### Finding the share of Nb replaced by V that gives NbB2 (P6/mmm) the mean nearest-neighbour distance we want

The question here is at which share of Nb replaced by V the mean nearest-neighbour distance of NbB2 (P6/mmm) reaches 1.9397 Å, within 0.0050 Å. We'll answer it with PBE calculations in ABINIT 10.8.3. The runs are limited to 0, 33.3, 66.7 and 100 %, with nothing in between.

Starting at 0 %, we get 2.0120 Å. Too high on the first try, and that was at the end of the range, so there is nothing further in that direction. We go to 66.7 %, which comes out at 1.9430 Å. So we're within the tolerance, and that ends the search.